## Target strain normal to the plane for V5SiB2 (I4/mcm): search over biaxial strain in the (100) plane

The biaxial strain in the (100) plane is sought at which V5SiB2 (I4/mcm) has a strain normal to the plane of -0.665 %, to within 0.070 %. The strain normal to the plane is calculated with r2SCAN using VASP 6.6.1. Calculations are available only at the following settings: -1.6, -0.8, +0.8 and +1.6 %.

A first calculation at -1.6 % gives 0.742 %.

It is known that a crystal that is stretched in a plane usually gets thinner across it. As the value was too high, the search moved to -0.8 %, and the result was 0.362 %.

A straight line through the last two runs reaches the target at about +1.36 %. The nearest available setting is +1.6 %, which gives -0.679 %.

The deviation from the target is within the tolerance. The search therefore ends.